Sought: one of 10 crystals that contain gallium with a formation energy of −0.434 eV/atom, within 0.060 eV/atom. Candidates are calculated one at a time with LDA in SIESTA. For each candidate, the mean nearest-neighbour distance from earlier calculations is:

```
candidate           mean nearest-neighbour distance (Å)
Sc2Ga2InN5 (Imm2)                                  2.14
GaAgTeSe (Pm)                                      2.67
Ga2SbAs (R3m)                                      2.49
GaIn3O6 (R3)                                       2.04
Ga4In4Se5S3 (Pm)                                   2.47
Al4GaP5 (Imm2)                                     2.35
GaTe (zinc blende)                                 2.81
Sc2GaInN4 (P2/m)                                   2.20
YSc2Ga2N5 (R3m)                                    2.19
AlGa3SbP3 (P3m1)                                   2.39
```

Among crystals that contain gallium, those with a larger mean nearest-neighbour distance have mostly had a higher formation energy in earlier results, and the search uses this.

1. Starting with Sc2Ga2InN5 gives a formation energy of −1.241 eV/atom.
2. The value lies below the target, so Ga4In4Se5S3 is chosen for its larger mean nearest-neighbour distance, 2.47 Å. It yields −0.579 eV/atom.
3. The last two results, joined by a straight line, suggest a mean nearest-neighbour distance of about 2.54 Å. The nearest candidate still available is Ga2SbAs at 2.49 Å. It gives −0.196 eV/atom.

The three runs ended without a result for −0.434 eV/atom. No untried candidate has a mean nearest-neighbour distance between 2.47 Å and 2.49 Å, the range in which the results and the search rule place the wanted crystal. The closest was Ga4In4Se5S3, with −0.579 eV/atom.